**Zn4CdS5 (P3m1): finding the right biaxial strain in the (0001) plane for a target in-plane stress**

What biaxial strain in the (0001) plane puts the in-plane stress of Zn4CdS5 (P3m1) at 2.203 GPa? Within 0.300 GPa is good enough. We try settings one by one with Stillinger-Weber in LAMMPS 22 Jul 2025. We can't pick any setting we like. We can run at -2, -1, +1 and +2 %, and only there.

The first run is at +1 %, and it gives 1.350 GPa.

Our value is too low. Because more stretching needs more tensile stress, the next step is +2 %. It gives 2.834 GPa.

We cannot meet the target of 2.203 GPa with any setting. The two neighbours +1 % and +2 % bracket it. Each one misses. The closer one is +2 %, at 2.834 GPa. Straight-line interpolation gives about +1.6 %.